The aim is to find the strain along [001] under uniaxial stress at which ScInCu2O4 (C2/m) has a uniaxial stress of -2.004 GPa, to within 0.200 GPa. Each run uses PET-OMAD-S+D3(BJ) in UPET. Runs can be performed at -1.5, -0.75, +0.75 and +1.5 % and at no other settings.

The first run, at +0.75 %, gives 1.085 GPa. So far the result is too high. It is known that more stretching needs more tensile stress. The search therefore moves to -1.5 %, which gives -1.870 GPa. This is within the tolerance, and the search ends.